We looked for the pressure at which the mean nearest-neighbour distance of ZnCdO2 (R3m) comes to 1.997 Å, give or take 0.002 Å. All runs were done with PBEsol in VASP 6.6.1. Keep in mind that results exist only at 0, 2, 4, 6 and 8 GPa.

A first calculation at 0 GPa comes out at 2.018 Å.

The value so far is too high. Since pressure usually brings the atoms closer together, the next setting to try is 4 GPa, which gives 1.998 Å.

This lands within the tolerance around the target of 1.997 Å, so no further runs are needed.